We asked at which biaxial strain in the (001) plane the in-plane stress of AuO2 (Fmmm) reaches -2.9 GPa, to within 0.6 GPa, and answered this with r2SCAN+rVV10 calculations in VASP 6.6.1. Runs could be performed only at -3, -1.5, +1.5 and +3 %.

Starting at +1.5 %, we obtain 2.9 GPa. At this point the value is too high. It is known that more stretching needs more tensile stress. Following this, we chose -3 %, which gives -6.0 GPa. A straight line through the last two runs reaches the target at about -1.4 %. The nearest available setting is -1.5 %, which gives -2.9 GPa. That result lies within the tolerance, so the search stops after three runs.

The table below lists all runs described above, in the order in which they were carried out.

| strain (%) | in-plane stress (GPa) |
|---|---|
| 1.5 | 2.9 |
| -3 | -6.0 |
| -1.5 | -2.9 |